## Which of the crystals of three elements has the wanted density?

Among 9 crystals of three elements, which one reaches a density of 10.40 g/cm³ within 0.20 g/cm³? The density is calculated for a single candidate at a time, using WC in SIESTA. The table below lists the known mean atomic mass of each candidate.

| candidate | mean atomic mass (u) |
|---|---|
| BaTiO3 (R3m) | 47 |
| ZnCdO2 (P3m1) | 52 |
| In2Au9Sn (P-3m1) | 177 |
| CaCrO4 (I4_1/amd) | 26 |
| In3Ag2Au (Amm2) | 126 |
| Sc2AlN3 (I4/mmm) | 26 |
| InAgO (P4/mmm) | 80 |
| AlGaBi2 (P3m1) | 129 |
| MgPbN2 (R-3m) | 65 |

For crystals of three elements, earlier results suggest that the density is mostly higher where the mean atomic mass is higher. We let this guide the search.

The first candidate is MgPbN2, and its density comes out as 8.43 g/cm³.

Too low, so we move to a higher mean atomic mass and try InAgO (80 u). Its result is 7.72 g/cm³.

InAgO takes us further from the target, which the rule of thumb does not predict. The mean atomic mass alone does not decide the outcome, so the search goes on. To bring the result up, we choose In3Ag2Au, whose mean atomic mass is higher at 126 u. The calculation gives 10.38 g/cm³.

With this result inside the tolerance, the search has found its crystal after three runs.